Calculations with SevenNet-0, run in SevenNet, are used here to find the share of Si replaced by As that brings the lattice parameter c of SiGe (Iba2) to 6.876 Å within 0.005 Å. Here the choice is restricted: a run can be set up at 0, 6.25, 12.5 and 25 %, but nowhere else.

At 25 %, the starting point, the result is 6.965 Å. With the first run at a limit of the range and its value too high, the remaining candidates all lie on one side. Trying 6.25 % next gives 6.895 Å.

A straight line through the last two runs reaches the target at about 1.2 %. The nearest available setting is 0 %, which gives 6.873 Å. With that, the target of 6.876 Å is met within the tolerance after three runs.